Which of 14 crystals with the antifluorite structure has a minimum optical phonon frequency of 232.7 cm⁻¹, within 10.0 cm⁻¹? The minimum optical phonon frequency is calculated for one candidate at a time with PBEsol in Quantum ESPRESSO.

The following table gives the bulk modulus of the candidates, taken from earlier calculations.

| candidate | bulk modulus (GPa) |
|---|---|
| Al2Ru | 134.6 |
| Mg2Sn | 44.3 |
| Mg2C | 95.0 |
| Li2Se | 35.6 |
| Mg2Ge | 52.6 |
| Ti2Ni | 129.8 |
| Na2O | 48.7 |
| Ca2Pb | 30.9 |
| Be2Ge | 98.2 |
| Rb2Te | 12.8 |
| In2Sn | 42.7 |
| Mg2Pb | 38.7 |
| Mg2Si | 56.1 |
| Co2P | 250.8 |

Among crystals with the antifluorite structure, a higher bulk modulus mostly goes with a higher minimum optical phonon frequency, as earlier results show. We use this to choose among the candidates.

Starting with Al2Ru, we obtain 263.7 cm⁻¹.

The value exceeds the target, so a crystal with a lower bulk modulus comes next. For Be2Ge, with 98.2 GPa, the result is 371.8 cm⁻¹.

For Be2Ge, the value went the wrong way, contrary to the rule of thumb. This shows that the bulk modulus is not the only factor. We continue. To lower the result, we choose a lower bulk modulus. The candidate Rb2Te (12.8 GPa) gives 71.9 cm⁻¹.

Linear estimate from the last two results: bulk modulus about 58.6 GPa. The nearest remaining candidate, Mg2Si at 56.1 GPa, gives 259.5 cm⁻¹.

From the last two results, a straight line points to a bulk modulus near 49.9 GPa. Na2O is nearest among those left, with 48.7 GPa, and gives 239.2 cm⁻¹.

No further crystals need to be checked, because this result is within the tolerance. This crystal is the one that was looked for.